To find which of 8 crystals of space group I-4 that contain oxygen reaches a minimum direct gap of 3.3 eV within 0.1 eV, the candidates are calculated one after another with SIESTA 5.4.2 at the PBE level. Structural relaxation preceded the calculations and was performed with r2SCAN. The following table records the mean atomic mass, already known for every candidate.

| candidate | mean atomic mass (u) |
|---|---|
| ScBiO4 | 52.99 |
| Zr2NbAlO8 | 35.86 |
| NaInW2O8 | 52.79 |
| NaLaW2O8 | 54.80 |
| NaScW2O8 | 46.97 |
| SiGeO4 | 27.45 |
| ScAsO4 | 30.65 |
| ScSbO4 | 38.45 |

Earlier results for crystals of space group I-4 that contain oxygen point to a common trend: where the mean atomic mass is higher, the minimum direct gap is mostly smaller. This relation guided the choice of candidates.

Beginning with SiGeO4, one obtains a minimum direct gap of 5.3 eV. The value lies above the target, which points to a candidate whose mean atomic mass is higher. For NaScW2O8, with 46.97 u, the result is 3.2 eV. As this result meets the target within the tolerance, this crystal is the one being looked for, and the search was complete after two runs.